This brief searches 14 point defects in crystals that contain aluminium for a defect formation energy of 4.04 eV within 0.20 eV. Candidates are calculated one by one with PBE in GPAW. Below is the maximum shift of a host atom of each candidate, taken from earlier calculations.

```
candidate,crystal structure,defect,max. shift of a host atom (Å)
AlGaCu2S4,P-3m1,"Al vacancy, cell of 31 atoms",0.409
LiAl2Ir,Heusler,"Ir vacancy, cell of 31 atoms",0.080
GaAlAs2,P-4m2,"As interstitial, cell of 33 atoms",0.819
V3Al,Pm-3n,"V vacancy, cell of 31 atoms",0.118
Al8GaInAs10,Cm,"As vacancy (site 8 of 10), cell of 39 atoms",0.471
Cr4AlCuS8,F-43m,"S vacancy (next to 1 Al and 3 Cr), cell of 27 atoms",0.364
AlBP2,Pm,"P-on-Al antisite (site 3 of 3), cell of 24 atoms",0.204
Ca4Al6O13,I-43m,"Ca vacancy, cell of 45 atoms",0.587
Al2In4Sb3As3,Cm,"Sb-on-Al antisite (next to 3 As and 1 Sb), cell of 24 atoms",0.257
Al8As5P3,Cm,"As-on-P antisite (site 2 of 3), cell of 32 atoms",0.070
Al3Ag,Cu3Au type,"Ag vacancy, cell of 31 atoms",0.049
Al,fcc,"Al interstitial, cell of 28 atoms",1.127
AlGa5Se6,–,"Ga vacancy (site 3 of 3), sheet, cell of 35 atoms",2.261
AlCu,R-3m,"Cu-on-Al antisite, cell of 32 atoms",0.053
```

In point defects in crystals that contain aluminium, as earlier results show, a higher defect formation energy mostly accompanies a larger maximum shift of a host atom. The search uses this as a guide. Starting with the Ca vacancy in Ca4Al6O13, the calculated defect formation energy is 9.61 eV. That is too high. The next candidate has a smaller maximum shift of a host atom: the Cu-on-Al antisite in AlCu (0.053 Å), which gives 0.29 eV. A straight line through the last two results puts the target at a maximum shift of a host atom of about 0.268 Å. Of those left, the Sb-on-Al antisite in Al2In4Sb3As3 comes nearest (0.257 Å) and gives 1.47 eV. As the value is below the target, the As vacancy in Al8GaInAs10 is chosen next for its larger maximum shift of a host atom of 0.471 Å. It yields 3.87 eV. The result is close enough to the target, and the search among crystals stops here.